Matching a wanted shear modulus within a set of crystals of space group Fm-3m that contain niobium

This search looks among 11 crystals of space group Fm-3m that contain niobium for one with a shear modulus of 18.2 GPa, within 3.0 GPa. Candidates are calculated one by one with SevenNet-l3i5 in SevenNet.

Earlier calculations give the formation energy of each candidate. The table lists these values.

| candidate | formation energy (eV/atom) |
|---|---|
| K2NbSbO6 | -2.00 |
| NbW3 | -0.07 |
| Ba2ZrNbO6 | -2.98 |
| Nb3Mo | -0.07 |
| Sr2NbAlO6 | -2.95 |
| NbMo3 | -0.07 |
| K2NbBiO6 | -1.75 |
| Ta3Nb | 0.00 |
| Ca2NbAlO6 | -2.90 |
| BaSrNb2O6 | -2.76 |
| Ba2NbRuO6 | -2.34 |

Earlier results for crystals of space group Fm-3m that contain niobium show a trend. Those with a higher formation energy mostly have a lower shear modulus. We use this to guide the choice.

1. For Sr2NbAlO6, the first candidate, the calculated shear modulus is 92.3 GPa.
2. The value exceeds the target. Ta3Nb, whose formation energy is higher at 0.00 eV/atom, is calculated next. It gives 16.6 GPa.

The value fits the target within the tolerance. The search ends after two runs.